Goal: a lattice parameter c of 11.2086 Å for Al2GaInP4 (P-4m2), within 0.0300 Å, by adjusting the share of P replaced by Bi. Calculations: PET-OMAD-S+D3(BJ), UPET. The only settings available for runs are 0, 6.25, 12.5 and 25 %.

I began with 25 % and got 11.6414 Å. The next run uses 12.5 % and gives 11.2091 Å. I chose it because the first run, made at the extreme setting, gave a result that was too high, so only settings on one side were left. That is close enough to 11.2086 Å, so I ended the search here.